**ZrTiN2 (P4/mmm): finding the biaxial strain in the (001) plane for a given maximum zone-centre phonon frequency without LO shift**

Target: a maximum zone-centre phonon frequency without LO shift of 586.7 cm⁻¹ for ZrTiN2 (P4/mmm), within 4.0 cm⁻¹. Variable: biaxial strain in the (001) plane. Method: PET-OMAD-S in UPET 0.3.1. The calculations can be done at -2.4, -1.6, -0.8 and 0 % and at no other setting.

At 0 %, the first run gives 578.2 cm⁻¹. The first run used a setting at one end of the range. Its result was too low. Only settings on one side remain. The next run uses -1.6 % and gives 623.0 cm⁻¹.

The results at -1.6 % and 0 % bracket the target. So -0.8 % is next. Result: 600.5 cm⁻¹. The target of 586.7 cm⁻¹ sits between two neighbouring settings, -0.8 % and 0 %. Neither result is within the tolerance. The best available choice is 0 %, which gives 578.2 cm⁻¹. A linear estimate places the target at about -0.30 %.